For ZnAu2GeS4 (I-42m), which pressure brings the mean nearest-neighbour distance to 2.3360 Å, within 0.0030 Å? We calculate it with PBE, using SIESTA 5.4.2. The settings we can actually compute are 0, 1.5, 3, 4.5 and 6 GPa, and no others.

The first run, at 1.5 GPa, gives 2.3623 Å.

We are too high at the moment. We know that pressure usually brings the atoms closer together. That points to 4.5 GPa, which gives 2.3362 Å.

This is close enough to 2.3360 Å, within the tolerance. The search ends after two runs.